The task was to find which of 14 crystals that contain aluminium has a formation energy of -0.7667 eV/atom, within 0.0800 eV/atom. The formation energy was calculated for one candidate at a time with LDA in SIESTA. Known values of the mean atomic mass for the candidates are tabulated below.

| candidate | mean atomic mass (u) |
|---|---|
| AlGaInAs3 (Imm2) | 72.72 |
| TaAl2Cu (P4/mmm) | 74.61 |
| Al4NiRhRu2 (R-3m) | 58.96 |
| AlB2PN2 (Cm) | 17.93 |
| AlIn2As3 (P-3m1) | 80.23 |
| AlInCdO4 (Imma) | 45.46 |
| AlMo (R-3m) | 61.47 |
| Ti3AlC (Pm-3m) | 36.52 |
| AlCuAgPt (Pmmm) | 98.37 |
| YAl5N6 (P3m1) | 25.65 |
| Sc3AlC (Pm-3m) | 34.77 |
| AlGa5Sb4As2 (Cm) | 84.37 |
| AlP (zinc blende) | 28.98 |
| Al2Cd3O6 (R3m) | 44.29 |

Previous results for crystals that contain aluminium had shown that a higher mean atomic mass was mostly accompanied by a higher formation energy, and the next pick was based on this. The first candidate was YAl5N6, with a formation energy of -1.8058 eV/atom. To bring the value up, a higher mean atomic mass was needed. AlMo, at 61.47 u, was calculated and returned 0.0000 eV/atom. A straight line through the last two results put the target at a mean atomic mass of about 46.26 u. Of the remaining candidates, AlInCdO4 came nearest (45.46 u) and gave -2.3755 eV/atom. A straight-line estimate through the two latest results pointed to a mean atomic mass near 56.30 u. Among the candidates left, Al4NiRhRu2 (58.96 u) was closest. Its result was -0.8328 eV/atom. The result met the target of -0.7667 eV/atom within the tolerance, so this was the crystal being sought.